**Which of the crystals that contain germanium has the wanted band gap**

The aim was to find, among 9 crystals that contain germanium, one whose band gap is 3.30 eV to within 0.09 eV, calculating candidates one after another with r2SCAN in GPAW 26.7.0.

We already had the mean atomic mass of each candidate, listed here.

| candidate | mean atomic mass (u) |
|---|---|
| GeSnO4 (I-4m2) | 42.56 |
| Hf3GeO8 (Pmmm) | 61.34 |
| Si4GeSnN8 (Pm) | 29.70 |
| ZrGe5Pb4 (I-4) | 128.32 |
| NiRu2SiGe2 (P3m1) | 72.36 |
| TiMoSi2Ge2 (C2) | 57.54 |
| Si3Ge2Sn3 (Cm) | 73.21 |
| Pt6SiGeSn (P-6) | 154.43 |
| Si4GePbN8 (Pm) | 36.02 |

Earlier results for crystals that contain germanium show that those with a higher mean atomic mass mostly have a smaller band gap, which guides the choice among these candidates.

For ZrGe5Pb4, the first candidate, the band gap is 0.38 eV.

The value is below the target, and the next candidate therefore has a lower mean atomic mass. For Si4GeSnN8, with 29.70 u, the result is 3.34 eV.

This lies within the tolerance around the target of 3.30 eV, so this crystal is the one sought, found after two runs.